**Screening crystals of three elements for a target maximum zone-centre phonon frequency without LO shift**

One candidate at a time, the maximum zone-centre phonon frequency without LO shift of 9 crystals of three elements is calculated with r2SCAN+rVV10 in VASP 6.6.1 until one lies within 20.00 cm⁻¹ of 832.49 cm⁻¹. Earlier calculations give the mean nearest-neighbour distance of each candidate, as listed below.

```
candidate        mean nearest-neighbour distance (Å)
GaInTe2 (R3m)                                  2.685
Sn2SeS (Pmn2_1)                                2.690
HgAs2O6 (P-31m)                                1.896
HfSeS (C2/m)                                   2.579
GaInSe2 (R3m)                                  2.557
W2TeSe3 (P3m1)                                 2.570
GePbC2 (P-6m2)                                 2.025
GaInS2 (R3m)                                   2.430
TaSiC2 (R3m)                                   1.778
```

Earlier results for crystals of three elements show that those with a larger mean nearest-neighbour distance mostly have a lower maximum zone-centre phonon frequency without LO shift, and this guides the choice.

Starting with GaInS2, the calculation gives 330.91 cm⁻¹.

The value lies below the target, so the search turns to a smaller mean nearest-neighbour distance and takes TaSiC2, at 1.778 Å. This gives 824.41 cm⁻¹.

Here the search stops, since this crystal meets the target within the tolerance.